Finding the biaxial strain in the (0001) plane that gives W2Mo (CdI2 type) its desired Fermi velocity

The aim here is to find the biaxial strain in the (0001) plane at which W2Mo (CdI2 type) attains a Fermi velocity of 7.2 ×10⁵ m/s, to within 0.1 ×10⁵ m/s. The answer comes from calculations with PBEsol, run in Elk 10.4.9. Calculations are available only at the following settings: -1.5, 0, +1.5 and +3 %.

An initial run is made at 0 %, and it gives 7.9 ×10⁵ m/s. Because the value is above the target and its trend is not yet known, the next run is placed at +1.5 %. It gives 7.6 ×10⁵ m/s. A straight line through the previous two results meets the target at approximately +3.5 %. Running at the nearest available setting, +3 %, gives 7.3 ×10⁵ m/s. The result falls within the tolerance, which concludes the search.

The following table summarises each of these runs in turn, from the first to the last.

```
strain (%)  mean Fermi velocity (×10⁵ m/s)
0                                      7.9
1.5                                    7.6
3                                      7.3
```